The aim is to find, among 13 crystals of space group R-3 that contain oxygen, one with a lattice parameter a of 5.490 Å, within 0.080 Å. Candidates are calculated one by one with rigid-ion Morse in LAMMPS.

The mean atomic mass of each candidate is already known:

| candidate | mean atomic mass (u) |
|---|---|
| CrFeO3 | 31.17 |
| ZrSn3O8 | 47.95 |
| GeSn3O8 | 46.40 |
| MgTiO3 | 24.03 |
| CaTiO3 | 27.19 |
| SrTiO3 | 36.70 |
| BaTiO3 | 46.64 |
| TiMnO3 | 30.16 |
| TiSn3O8 | 44.33 |
| Li8GeO6 | 14.94 |
| CaSnO3 | 41.36 |
| Sc4ZrTi2O12 | 29.41 |
| TiZnO3 | 32.25 |

The choice is guided by earlier results for crystals of space group R-3 that contain oxygen: where the mean atomic mass is higher, the lattice parameter a is mostly larger as well.

First: Sc4ZrTi2O12. Result: 5.211 Å.

The result falls short of the target, so a crystal with a higher mean atomic mass follows. TiZnO3, with 32.25 u, gives 5.069 Å.

TiZnO3 breaks the rule of thumb by moving away from the target. The mean atomic mass is not the only factor. The search continues from here. Since the value is too low, SrTiO3 is tried next for its higher mean atomic mass of 36.70 u. It gives 5.350 Å.

By a straight line through the two latest results, the target lies near a mean atomic mass of 38.92 u. CaSnO3, at 41.36 u, is nearest and gives 5.474 Å.

That matches 5.490 Å within the tolerance. The search stops after four runs.